Question: which of 15 crystals of space group R3m has a minimum optical phonon frequency of 55 cm⁻¹, within 5 cm⁻¹? The minimum optical phonon frequency is calculated for one candidate at a time, with PBEsol in VASP. Listed below is the mean atomic mass of every candidate, known in advance.

```
candidate,mean atomic mass (u)
HgNO3,52.52
YAlAsP,55.45
ZnGeN2,41.51
InTlP2,95.29
MgHgS2,72.25
BaPbO3,78.51
ZnAlSbTe,85.43
SiGe4SnN8,39.24
ScGaO3,32.54
SrPH,39.87
GaIn4As3P2,81.57
Cu2SeS,59.53
Al3GaSb2As2,68.00
Bi3As5,125.19
VSiC2,25.76
```

Among crystals of space group R3m, a higher mean atomic mass mostly goes with a lower minimum optical phonon frequency, according to earlier results. The choice follows this.

First candidate: SrPH, with a minimum optical phonon frequency of 163 cm⁻¹.

The result is above target. Next comes InTlP2, whose mean atomic mass is higher at 95.29 u, and it gives 43 cm⁻¹.

A straight line through the last two results puts the target at a mean atomic mass of about 89.75 u. Nearest among those left is ZnAlSbTe (85.43 u), which gives 44 cm⁻¹.

To bring the value up, BaPbO3 is chosen (mean atomic mass 78.51 u, lower). Result: 38 cm⁻¹.

The rule of thumb fails for BaPbO3: its result lies further off. The mean atomic mass is only a rough guide. To bring the value up, Al3GaSb2As2 is chosen (mean atomic mass 68.00 u, lower). Result: 42 cm⁻¹.

The result is below target. Next comes Cu2SeS, whose mean atomic mass is lower at 59.53 u, and it gives 57 cm⁻¹.

This is the crystal that was looked for, so the search stops here.